I ran HSEsol in the unnamed plane-wave code to find the biaxial strain in the (110) plane at which TiCdCu2S4 (I-42m) reaches a band gap of 1.653 eV. The tolerance was 0.004 eV. Before these calculations, the structures were relaxed with PBEsol. The runs are limited to -2.25, -1.5, -0.75 and 0 %.

Starting at 0 %, I got 1.737 eV. Since the first run already used a setting at the end of the range, there was nowhere to go but back. Its value had been too high. I moved to -0.75 %. That run gives 1.704 eV.

From the last two runs, a linear estimate gives about -1.91 %. The closest available choice is -2.25 %. The result there is 1.651 eV. That is within the tolerance, so the search stops here.